**Looking through crystals that contain oxygen for a target value of mean nearest-neighbour distance**

Question: which of 11 crystals that contain oxygen has a mean nearest-neighbour distance of 2.19 Å, within 0.01 Å? The mean nearest-neighbour distance is calculated for one candidate at a time, with SevenNet-l3i5 in SevenNet.

Already available for all candidates is the mean atomic mass:

| candidate | structure | mean atomic mass (u) |
|---|---|---|
| Hf3SnO8 | Immm | 65.18 |
| MgSc2O4 | R3m | 25.46 |
| LaOF | R-3m | 57.97 |
| ZnHgS2O8 | Pm | 38.17 |
| HfNbRu2O8 | P2/m | 50.13 |
| MgZn2O3 | Cmc2_1 | 33.84 |
| La2MgCrO6 | R-3 | 45.01 |
| MgZn7O8 | Pm | 38.12 |
| CaRuPbBiO6 | F-43m | 65.33 |
| MgAlGaO4 | Imma | 26.43 |
| ScTaO4 | Pnc2 | 48.32 |

Earlier results for crystals that contain oxygen show that those with a higher mean atomic mass mostly have a larger mean nearest-neighbour distance. This guides the choice.

Starting with MgSc2O4, the mean nearest-neighbour distance comes out at 2.03 Å. The result is below target. Next comes MgZn7O8, whose mean atomic mass is higher at 38.12 u, and it gives 2.00 Å. The result for MgZn7O8 moved away from the target, against the rule of thumb. So the mean atomic mass is not all that counts. To bring the value up, HfNbRu2O8 is chosen (mean atomic mass 50.13 u, higher). Result: 2.02 Å. The result lies below the target. The next candidate therefore has a higher mean atomic mass: Hf3SnO8, at 65.18 u, which gives 2.09 Å. To bring the value up, CaRuPbBiO6 is chosen (mean atomic mass 65.33 u, higher). Result: 2.19 Å. It meets the target of 2.19 Å. This is the crystal sought.